Reaching a target shortest interatomic distance for CdSe (zinc blende) by adjusting the pressure

Here is our question. At which pressure does the shortest interatomic distance of CdSe (zinc blende) reach 2.673 Å, within 0.007 Å? We answer it with r2SCAN calculations in the unnamed plane-wave code. Keep in mind that only a few settings are available. They are -2, -1, 0, 0.9, 2.1, 4.5, 9, 15, 22.5 and 30 GPa.

We begin at 0 GPa. The first run gives 2.656 Å. The current value is too low. Here the physics helps, since pressure usually brings the atoms closer together. The next setting is therefore -2 GPa. It gives 2.694 Å. From the last two runs, a linear estimate gives about -0.89 GPa. The nearest available setting is -1 GPa. It yields 2.674 Å. The result is close enough to the target of 2.673 Å. We can stop the search now.

The next table repeats each run from the steps above. The rows follow the order of the runs.

```
pressure (GPa),shortest distance (Å)
0,2.656
-2,2.694
-1,2.674
```